Finding the strain along [100] under uniaxial stress that gives TaNbO5 (Pm) a chosen volume per atom

Using PBEsol in VASP, we look for the strain along [100] under uniaxial stress at which TaNbO5 (Pm) has a volume per atom of 13.82 Å³, give or take 0.01 Å³. The available settings are -1, 0, +1 and +2 %. Calculations at any other setting cannot be requested.

A first run at 0 % yields 13.77 Å³. The current value is too low. Since stretching a crystal usually gives it more volume, the next setting has to lie on the side that corrects this, which is +2 %. It gives 13.87 Å³.

Drawing a straight line through the last two results, we expect the target near +1.0 %. We run the closest available setting, +1 %, and get 13.82 Å³. With that, the target is reached within the tolerance and the workflow stops.